### Locating the biaxial strain in the (111) plane at which SiC (zinc blende) reaches a set phonon-limited hole mobility at 300 K normal to the strained plane

The task is to find the biaxial strain in the (111) plane that puts the phonon-limited hole mobility at 300 K normal to the strained plane of SiC (zinc blende) at 131 cm²/(V s), with a tolerance of 20 cm²/(V s). We calculate with r2SCAN, using VASP. Mobilities combine HSE06 bands (VASP) with GGA electron–phonon couplings (Quantum ESPRESSO). The available settings are -0.5, 0, +0.5 and +1 %. There are no runs at any other setting.

We start at −0.5 %. That gives 95 cm²/(V s). We started at one end of the settings and landed too low. So the search continues on the only side left, with +0.5 %, giving 448 cm²/(V s).

The results at −0.5 % and +0.5 % bracket the target. We try 0 %, which lies between them: 175 cm²/(V s). The results for −0.5 % and 0 %, two neighbouring settings, lie on either side of 131 cm²/(V s). Neither is within the tolerance. Closest is −0.5 %, at 95 cm²/(V s). Joining the two results with a straight line, the target is reached at about −0.28 %.